## Biaxial strain in the (0001) plane needed for a given mean nearest-neighbour distance in VMn4Cr2W (R-3m)

Target for VMn4Cr2W (R-3m): mean nearest-neighbour distance of 2.384 Å, tolerance 0.002 Å. The setting varied is biaxial strain in the (0001) plane. Calculations use PBEsol in VASP 6.6.1. The available settings are 0, +0.75, +1.5 and +2.25 %, and no others can be run.

The first calculation, at +0.75 %, returns 2.397 Å. The value is above target. To find the direction, a second run at 0 % gives 2.408 Å. A straight line through the last two runs reaches the target near +1.64 %. Nearest available setting +1.5 % gives 2.383 Å. This result is close enough to 2.384 Å, and the search ends.

The table below lists every run from this entry in order of execution.

```
strain (%)  mean nearest-neighbour distance (Å)
0.75                                      2.397
0                                         2.408
1.5                                       2.383
```